# Tuning the minimum direct gap of GeSb2Te3Se (single layer) by biaxial strain in its plane

The aim is to find the biaxial strain in its plane that brings the minimum direct gap of GeSb2Te3Se (single layer) to 0.669 eV, to within 0.008 eV. Each run is a calculation with HSE06 in VASP 6.6.1. The geometries come from an earlier relaxation with PBEsol. Calculations are available only at -2.4, -1.2, 0 and +1.2 %.

A first run at −1.2 % yields 0.785 eV. This is above the target. One run does not show which way to go, so a second run is made at −2.4 %. It gives 0.833 eV. A straight line through the last two runs reaches the target at about +1.7 %. The nearest available setting is +1.2 %, which gives 0.674 eV. That is close enough to the target of 0.669 eV, and the search stops here.

The following table gives every run mentioned above, listed in the order they were made.

| strain (%) | minimum direct gap (eV) |
|---|---|
| −1.2 | 0.785 |
| −2.4 | 0.833 |
| 1.2 | 0.674 |